Looking among crystals of space group P3m1 that contain nitrogen for one with a given minimum direct gap

To find a crystal among 8 crystals of space group P3m1 that contain nitrogen with a minimum direct gap of 0.841 eV (within 0.080 eV), I calculated candidates one at a time using optB88-vdW in SIESTA 5.4.2.

From earlier calculations, the formation energy of each candidate is already known:

\begin{tabular}{lr}
\hline
candidate & formation energy (eV/atom) \\
\hline
ScAlN2 & -1.93 \\
AlGaIn4N6 & -0.44 \\
InAlN2 & -0.88 \\
GaAs3N4 & 0.33 \\
Ga3InB2N6 & -0.47 \\
YAlN2 & -1.69 \\
AlGaInN3 & -0.80 \\
SiPbN2 & -0.28 \\
\hline
\end{tabular}

The choice is guided by a trend seen in earlier results for crystals of space group P3m1 that contain nitrogen: a higher formation energy mostly goes with a smaller minimum direct gap.

1. The first candidate is YAlN2, and its minimum direct gap comes out as 2.613 eV.
2. With the last result too high, AlGaIn4N6 follows (formation energy -0.44 eV/atom, which is higher), and it gives 0.154 eV.
3. The last two results, joined by a straight line, reach the target at a formation energy of about -0.79 eV/atom. So next is AlGaInN3, with -0.80 eV/atom, giving 0.791 eV.

This one is within tolerance: AlGaInN3 at 0.791 eV. That makes three runs in all.